Which pressure gives SiC (P6_3mc) a volume per atom of 10.60 Å³ within 0.02 Å³? Runs with PBE in the unnamed code answer this. Only the settings -2, -1, 0, 1.8, 3, 7, 15, 30, 50, 75 and 100 GPa are available for runs.

At 0 GPa the value is 10.50 Å³. -2 GPa comes next, because the value is too low and pressure lowers the volume per atom. It yields 10.60 Å³. That matches 10.60 Å³ within tolerance, and the search stops here, after two runs.